The search covers 11 crystals of space group Pmc2_1, with a band gap of 4.103 eV, within 0.200 eV, as the aim. One candidate at a time is calculated with PBE+D3(BJ) in VASP 6.6.1.

The table gives the known mean atomic mass of each candidate.

| candidate | mean atomic mass (u) |
|---|---|
| BiSbTe3 | 143 |
| SO2 | 21 |
| W2Se3S | 106 |
| Sn2TeS3 | 77 |
| Sb2PI2Cl | 94 |
| Bi2SeSCl2 | 100 |
| SbAsS2I2 | 86 |
| MgZnSnO4 | 39 |
| SrH4O3 | 17 |
| Sb2SeSI2 | 101 |
| BiAsS2I2 | 100 |

The choice is guided by earlier results for crystals of space group Pmc2_1, in which the band gap is mostly smaller where the mean atomic mass is higher.

The first candidate is SrH4O3, with a band gap of 4.455 eV. Too high. Moving to a higher mean atomic mass, the next candidate is SO2 (21 u), which gives 4.111 eV. This crystal is therefore the one sought, found after two runs.